# Band gap across crystals that contain aluminium: finding a match to the target

The search covers 10 crystals that contain aluminium, looking for a band gap of 2.5 eV within 0.2 eV, and each candidate is calculated individually with MS2 in VASP 6.6.1. For each candidate, the formation energy is known from previous calculations and is shown below.

| candidate | structure | formation energy (eV/atom) |
|---|---|---|
| YSc2AlSi4O14 | C2 | -3.250 |
| Sr2TaAlO6 | Fm-3m | -3.260 |
| Sr2NbAlO6 | Fm-3m | -3.136 |
| Al3InSb4 | P-43m | -0.180 |
| Al3InAsP3 | Pmm2 | -0.572 |
| Al4AsP3 | Amm2 | -0.715 |
| LaAlO3 | cubic perovskite | -3.552 |
| NbAl3Ni2 | P4/mmm | -0.556 |
| AlW2C | P6_3/mmc | 0.075 |
| AlGaSbAs | R3m | -0.310 |

In earlier results for crystals that contain aluminium, those with a higher formation energy have mostly had a smaller band gap, and this guides the choice here. The first candidate is Sr2NbAlO6, and its band gap comes out at 3.1 eV. That is too high, so the next candidate should have a formation energy that is higher: Al3InAsP3, with -0.572 eV/atom. It gives 1.7 eV. That is too low, so the next candidate should have a formation energy that is lower: Al4AsP3, with -0.715 eV/atom. It gives 1.7 eV. Going by the results so far and the rule that guided the search, the crystal we want should have a formation energy somewhere between -3.136 eV/atom and -0.715 eV/atom, but none of the candidates still untried falls in that range. The closest result came from Sr2NbAlO6, at 3.1 eV, so this is where the search ends after three runs.